### Screening crystals that contain rubidium for longitudinal speed of sound

Problem: find one of 11 crystals that contain rubidium with a longitudinal speed of sound of 3.26 km/s, allowing 0.05 km/s. Calculations use PET-OMAD-S in UPET, one candidate at a time. For each candidate, the mean nearest-neighbour distance from earlier calculations is:

```
candidate          structure  mean nearest-neighbour distance (Å)
RbMgBi                P4/nmm                               3.2419
RbLuTe2                 R-3m                               3.1746
Rb3LiI4                Pm-3m                               3.5411
CsRb3Pd2C4                Cm                               2.1660
Rb3KI4                 Pm-3m                               3.6157
Rb4ICl3                Pm-3m                               3.3974
Rb4Br3Cl               Pm-3m                               3.3888
Rb2IBrO6                 R3m                               2.0273
RbInSe2                 R-3m                               2.9350
Rb2InAgBr6             Fm-3m                               2.9215
RbMgF3      cubic perovskite                               2.1986
```

Earlier results for crystals that contain rubidium show that those with a larger mean nearest-neighbour distance mostly have a lower longitudinal speed of sound. This guides the choice of the next candidate.

A first calculation, for RbMgF3, yields a longitudinal speed of sound of 5.63 km/s. The result exceeds the target. We therefore choose Rb3KI4, whose mean nearest-neighbour distance is larger (3.6157 Å), and obtain 2.20 km/s. Linear estimate from the last two points: a mean nearest-neighbour distance of about 3.1778 Å. The closest remaining candidate is RbLuTe2, at 3.1746 Å, which gives 2.83 km/s. From the last two results, a linear estimate gives a mean nearest-neighbour distance of roughly 2.8735 Å. Among the candidates left, Rb2InAgBr6 is nearest with 2.9215 Å. The result is 3.02 km/s. The search stops here after four runs. The rule and the data collected up to this point place the mean nearest-neighbour distance of the wanted crystal between 2.1986 Å and 2.9215 Å, and none of the remaining candidates falls in that range. Of all results, Rb2InAgBr6's value of 3.02 km/s came closest.